### Finding a crystal with the right band gap among crystals that contain zinc

Which of these 8 crystals that contain zinc has a band gap of 3.3 eV, give or take 0.1 eV? We go through them one by one, computing the band gap with PBE in SIESTA. Before any of this, the structures had been relaxed with a different method, PBEsol. To guide the choice, this is the mean atomic mass of every candidate, already known:

```
candidate    structure  mean atomic mass (u)
ZnFeNi2           Pmmm                    60
Zn2SnO4         spinel                    45
ZnCdSiGeO6          R3                    37
Zn2PdPt           Cmcm                   108
ZnAl4CdO8        F-43m                    30
Li4ZnGa3Ag8      Pm-3m                    73
LaZnCo4          P-6m2                    73
Zn5CdTe5S         P3m1                    92
```

Earlier results for crystals that contain zinc show that a higher mean atomic mass mostly goes with a smaller band gap, and we use that to pick the next candidate. The first calculation is for LaZnCo4, and the result is 0.0 eV. Since that is too low, ZnAl4CdO8, with a lower mean atomic mass of 30 u, is next. Result: 3.3 eV. With that result, close to 3.3 eV, this crystal is the one the search was looking for.